## Finding the shear strain between [110] and [001] that gives Ti4PdPt3Sn4 (P-43m) a chosen mean nearest-neighbour distance

At what shear strain between [110] and [001] does the mean nearest-neighbour distance of Ti4PdPt3Sn4 (P-43m) reach 2.6038 Å, to within 0.0020 Å? We answer this with calculations using PBEsol in VASP 6.6.1. We can carry out runs at 0, +2.25, +4.5 and +6.75 % and at no other settings.

We begin at 0 % and obtain 2.6464 Å.

An extreme setting was used first, and it produced a value above what we want. The search can only go one way from there. The next run, with +2.25 %, gives 2.6333 Å.

A straight line through the last two runs reaches the target at about +7.3 %. The nearest setting available is +6.75 %, which gives 2.6031 Å.

This meets the tolerance, and no further runs are needed.